The question is at which biaxial strain in the (0001) plane the density of Ti3TaSe8 (P-3m1) reaches 6.180 g/cm³, within 0.020 g/cm³. We answer it with PBE+D3(BJ) calculations in VASP. We can only run the calculation at a fixed set of settings, namely 0, +1.2, +2.4 and +3.6 %.

Starting at 0 %, the result is 6.418 g/cm³. The current value is too high. It is known that stretching a crystal usually lowers its density. Following that, the next setting is +1.2 %, with a result of 6.303 g/cm³. Using a straight line through the two latest runs, we'd expect the target at about +2.5 %. We run the nearest setting, +2.4 %, and get 6.191 g/cm³. So the result falls within the tolerance, and the search is finished after three runs.